### Adjusting the share of Y replaced by Sc to reach a set mean nearest-neighbour distance in YPtBi (half-Heusler)

The share of Y replaced by Sc at which the mean nearest-neighbour distance of YPtBi (half-Heusler) attains 2.824 Å, within 0.004 Å, was located by means of PBEsol calculations in the unnamed plane-wave code. Runs are available at 0, 25, 50, 75 and 100 % and at no other settings.

The first calculation, at 0 %, gave 2.880 Å. An extreme setting was used for the first run, and its value exceeded the target. The remaining candidates therefore all lay to one side of it. Moving to 25 % gave 2.836 Å. The change was in the correct direction but insufficient, and we therefore proceeded to 50 %, which yielded 2.824 Å. The result is within the tolerance, and no further runs were needed. In total the search took three runs.